### Finding the pressure that gives FeCoPt (Imm2) the wanted density

This page tracks a search: what pressure brings the density of FeCoPt (Imm2) to 14.305 g/cm³, to within 0.020 g/cm³? The calculations use EAM in LAMMPS 22 Jul 2025. The workflow accepts only 0, 2, 4 and 6 GPa as settings, so the answer has to come from this list.

We start at 0 GPa and get 14.166 g/cm³. With the value too low, we turn to 4 GPa, because pressure raises the density. This run gives 14.452 g/cm³. A straight line through the last two runs reaches the target at about 1.9 GPa. The nearest available setting is 2 GPa, which gives 14.312 g/cm³. This lies within the tolerance, so the search stops here after three runs.